### Choice of share of W replaced by Mn for a target lattice parameter b of CoWP (Pnma)

The lattice parameter b of CoWP (Pnma) should reach 3.459 Å, within 0.020 Å. The share of W replaced by Mn needed for this is found by PBE calculations in VASP. Runs can be made at 0, 25, 50, 75 and 100 % and at no other settings.

The first run, at 0 %, gives 3.754 Å. With the value of the first run too high at the extreme setting, the search can proceed in one direction only. It continues with 50 %, giving 3.562 Å. The last two runs, joined by a straight line, point to about 77 %. The nearest setting, 75 %, gives 3.506 Å. By linear estimate from the last two runs, the target lies at about 96 %. The run at 100 %, the nearest setting available, gives 3.447 Å. With the target of 3.459 Å met within tolerance, no further run is needed. The search took four runs.